For Rb2MnTe2 (Ibam), the pressure was sought at which the maximum atomic spin moment equals 4.704 μB, within 0.006 μB. The answer was obtained from PBE calculations in CP2K 2026.2. The crystal structures had been relaxed with PBEsol before these calculations were made. The settings at which runs are possible are limited to 0, 2, 4 and 8 GPa.

A value of 4.787 μB was obtained from the first run, at 2 GPa.
Too high a value was obtained, and one run does not show which way to go. A second run at 4 GPa gave 4.758 μB.
A straight line through the last two runs reaches the target at about 7.7 GPa. The nearest available setting, 8 GPa, was run next and gave 4.704 μB.
The target of 4.704 μB is met within the tolerance, so no further runs were needed.